For Co4B3 (C2/c), we search for the biaxial strain in the (100) plane that gives a mean nearest-neighbour distance of 1.9530 Å, within 0.0020 Å. Each run uses PBE in the unnamed code. We can run the calculations only at -1.5, 0, +1.5 and +3 %.

The first run, at 0 %, gives 1.9645 Å. So far the result is too high. We know that stretching a crystal usually moves its atoms apart, so the next run uses -1.5 % and gives 1.9518 Å.

This lies within the tolerance, so the search stops here after two runs. Exactly 1.9530 Å would come at about -1.36 %, by interpolation between the runs.